Question: which of 10 crystals that contain aluminium has a band gap of 4.29 eV, within 0.20 eV? The band gap is calculated for one candidate at a time with PBE in PySCF. Relaxation of the crystal structures had been carried out with PBEsol beforehand. For guidance, the table gives the already known mean atomic mass of every candidate.

```
candidate    structure  mean atomic mass (u)
Al8As7P           Pmm2                  48.2
Al2O3             R-3c                  20.4
AlIn2As3          C222                  80.2
AlTlPt4P3I3       P3m1                 123.8
Al2HgS4            I-4                  54.7
Al3InAs2P2        Pmm2                  50.9
AlInSbP            R3m                  73.6
Al2O3           Cmc2_1                  20.4
Al2AsP            P3m1                  40.0
Al3Ag             Cmmm                  47.2
```

As earlier results for crystals that contain aluminium show, a higher mean atomic mass usually means a smaller band gap. Candidates are chosen with this in mind. The first candidate is Al3InAs2P2, and its band gap comes out as 1.25 eV. Since the result falls short, Al2O3 (Cmc2_1) is chosen for its lower mean atomic mass of 20.4 u. Result: 4.31 eV. The crystal meets the requirement, so no further candidates are checked. Total: two runs.